**Which of the crystals of four elements has the effective electron mass we want**

You wanted to know which of the 16 crystals of four elements has an effective electron mass of 0.276 mₑ, within 0.020 mₑ. Since the effective electron mass has to be calculated for one candidate at a time, I ran them one after another with GLLB-SC in GPAW. The geometries come from an earlier relaxation with PBEsol, not from these calculations. Earlier calculations give the band gap for every candidate, and I have collected these in the following table.

```
candidate   structure  band gap (eV)
ScAl2GaO6          R3            7.7
ZnCdSiTe4        Aem2            2.4
ZnCd3SeS3          Cm            2.2
ScAlGa2N4       P-42m            4.3
MgZnCd2S4         I-4            3.5
Zn2Cd2SeS3         Cm            2.3
MgCd3TeSe3       P3m1            1.6
Ba2ZnMoO6       Fm-3m            4.0
BaLiGaP2        I-4m2            1.4
CdHgSnTe4         I-4            0.5
Mg2SiSnN4         I-4            4.0
Zn5HgTe5S          Cm            1.1
ZnCd4Se2S3       Imm2            1.8
CdGePbTe4         I-4            0.6
MgCd2HgTe4         Cm            1.5
ZnCdSeS          Pmm2            2.0
```

Earlier results for crystals of four elements show that those with a larger band gap mostly have a larger effective electron mass, and I used this to guide the choice. My first choice was ScAl2GaO6, and its effective electron mass turned out to be 0.482 mₑ. To bring the value down, the next candidate needed a smaller band gap, so I took ScAlGa2N4 (4.3 eV), which gave 0.275 mₑ. That matches 0.276 mₑ, so this crystal is the one the search was after.